## Adjusting the strain along [11-20] under uniaxial stress to set the transverse strain of LaScB2O6 (R-3)

We determine, through calculations with MACE-MPA-0 in MACE, the strain along [11-20] under uniaxial stress at which the transverse strain of LaScB2O6 (R-3) equals 0.311 % within 0.060 %. Because the runs could be performed only at -1.5, -0.75, +0.75 and +1.5 %, the search for the wanted value is restricted to these settings.

A first calculation at −1.5 % gives 0.566 %.

The value so far was too high. Because a crystal that is stretched in one direction usually shrinks across it, the next run used −0.75 %, which gave 0.281 %. After two runs, the setting −0.75 % gives 0.281 %, which meets the target of 0.311 %.